Finding the biaxial strain in the plane normal to [001] that gives CsSnI3 (cubic perovskite) a chosen pressure

For CsSnI3 (cubic perovskite) I look for the biaxial strain in the plane normal to [001] at which the pressure comes to -0.31 GPa, within 0.01 GPa, using PBE calculations in the unnamed plane-wave code. For this question I work with the settings -4.51, -2.15, +1.51 and +1.61 % only, because those are the ones at which a run can be done.

Starting at -2.15 %, I find 0.73 GPa. The value so far is too high. Since stretching a crystal lowers the pressure in it, I move to +1.61 %, which gives -0.33 GPa. From a straight line through the two latest points I estimate about +1.54 %. So I run at +1.51 %, the nearest setting available, and find -0.31 GPa. That is within the tolerance, so I stop here.